The question is which of 8 crystals that contain scandium has an effective electron mass of 0.64 mₑ, within 0.02 mₑ. The effective electron mass is calculated with mTASK in VASP 6.6.1, one candidate at a time. Before these calculations, the structures were relaxed with HSE06. For each candidate the band gap is known from earlier calculations and appears in the following table.

```
candidate           band gap (eV)
ScAlGa4In2As8 (Pm)            1.1
Sc4AlInN6 (Cmmm)              1.3
NaScO2 (R-3m)                 5.5
CuScO2 (R-3m)                 3.2
ScAuO2 (R-3m)                 2.8
ScAgO2 (R-3m)                 3.1
Sc2AlN3 (I4/mmm)              1.2
LiScO2 (R-3m)                 6.0
```

Among crystals that contain scandium, a larger band gap has mostly come with a larger effective electron mass in earlier results, which guides the selection.

The calculation for CuScO2, taken first, yields 0.71 mₑ. Since the result lies above the target, the next candidate should have a smaller band gap. The choice is ScAuO2 (2.8 eV), giving 0.63 mₑ. This crystal matches the target, and the search ends here.